**Finding the pressure at which InBN2 (R3m) reaches a target mean nearest-neighbour distance**

We want a mean nearest-neighbour distance of 1.687 Å for InBN2 (R3m), within 0.001 Å. The setting to change is the pressure. All runs are r2SCAN calculations in VASP 6.6.1. We can only run the calculation at 0, 2, 4 and 8 GPa. No other settings are available.

We start at 0 GPa. The result is 1.704 Å. From physics we know that pressure usually brings the atoms closer together. The current value is too high, so we move to 4 GPa. The result is 1.695 Å.

We draw a straight line through the last two results. It meets the target near 7.6 GPa. We run at 8 GPa, the closest setting, and get 1.687 Å. That is within the tolerance, so the search stops here.